One candidate at a time, calculations with PBEsol in the unnamed code determine the formation energy until one of 9 crystals of space group Amm2 gives -0.5788 eV/atom within 0.1000 eV/atom. The following table gives the mean nearest-neighbour distance of each candidate from earlier calculations.

```
candidate	mean nearest-neighbour distance (Å)
Ga3Au	2.675
Fe4CoNi2Pd	2.479
Sr2ZrSnO6	2.179
TiNbSi4	2.502
Sr2ZrGeO6	2.051
WMoSi2Ge2	2.625
Pd4Pt2Si3	2.441
LiZr2FeO6	1.940
Sr2ZrPbO6	2.163
```

Among crystals of space group Amm2, a larger mean nearest-neighbour distance mostly goes with a higher formation energy, according to earlier results. The search uses this to choose candidates. Sr2ZrPbO6 comes first and gives -2.5034 eV/atom. The result falls short of the target. The search moves to a larger mean nearest-neighbour distance and takes WMoSi2Ge2 (2.625 Å), which gives -0.3093 eV/atom. A straight line through the last two results reaches the target at a mean nearest-neighbour distance near 2.568 Å. Nearest among those left is TiNbSi4 (2.502 Å), with a result of -0.5878 eV/atom. This crystal meets the target of -0.5788 eV/atom, so no further candidate follows.